**The share of Ti replaced by V that gives TiFe (CsCl type) a chosen volume per atom**

The task is to find the share of Ti replaced by V that brings the volume per atom of TiFe (CsCl type) to 12.33 Å³, within 0.07 Å³. Each run uses PBEsol in GPAW 26.7.0. Runs are possible at 0, 33.3, 66.7 and 100 % only.

The first run, at 0 %, gives 12.47 Å³.

The first result, from a setting at the end of the range, lies above the target. The remaining settings all lie on one side, and the search picks 66.7 % from them. This run returns 11.85 Å³.

The target lies between the results at 0 % and 66.7 %, so the next run uses 33.3 %, which lies between them. It gives 12.13 Å³.

The settings 0 % and 33.3 % are neighbours, and the target of 12.33 Å³ lies between their results, but neither result falls within the tolerance. The closest is 0 %, with 12.47 Å³. A straight line between the two results reaches the target at about 14 %.

The following table gives all runs in the order in which they were made.

| share replaced (%) | volume per atom (Å³) |
|---|---|
| 0 | 12.47 |
| 66.7 | 11.85 |
| 33.3 | 12.13 |